Our target is a volume per atom of 11.04 Å³, with a tolerance of 0.60 Å³, somewhere among 9 crystals that contain indium. We calculate the candidates one by one with PBEsol in the unnamed code. Each candidate's mean atomic mass is known in advance. The values are:

| candidate | mean atomic mass (u) |
|---|---|
| GaInP2 (R-3m) | 61.6 |
| AlIn5AsP5 (P3m1) | 69.2 |
| GaInO3 (R-3) | 46.5 |
| AlInAs2 (I-42d) | 72.9 |
| In2Cu3Ag (P3m1) | 88.0 |
| GaIn4Sb2P3 (Cm) | 86.5 |
| Ga2In2Bi3As (Pmm2) | 133.9 |
| InNi2Cu (I4/mmm) | 73.9 |
| AlIn2P3 (P3m1) | 58.3 |

For crystals that contain indium, earlier results suggest that the volume per atom is mostly larger when the mean atomic mass is higher. The choice of candidates follows this trend.

The first candidate is GaInP2, and its volume per atom comes out as 18.35 Å³.

Since the value is too high, we pick GaInO3, whose mean atomic mass is lower at 46.5 u. The calculation gives 11.17 Å³.

Since this matches 11.04 Å³ within the tolerance, the search ends with this crystal.